Finding the pressure that gives V2ZnO6 (C2/m) a chosen volume per atom

For V2ZnO6 (C2/m), what pressure gives a volume per atom of 10.536 Å³ within 0.040 Å³? Calculations with r2SCAN, done in VASP, will tell us. The available settings are 0, 2, 4, 6 and 8 GPa. Any answer therefore has to be one of these values.

We begin at 2 GPa and obtain 10.707 Å³. The result so far is too high. Since pressure lowers the volume per atom, the next setting should lie on the side that corrects this, so we ran 6 GPa, which gave 10.386 Å³. Assuming the result changes linearly through the last two runs, the target lies at about 4.1 GPa. Using the nearest possible setting, 4 GPa, we obtain 10.535 Å³. That is close enough to the target of 10.536 Å³, and no further runs were needed. In total the search took three runs.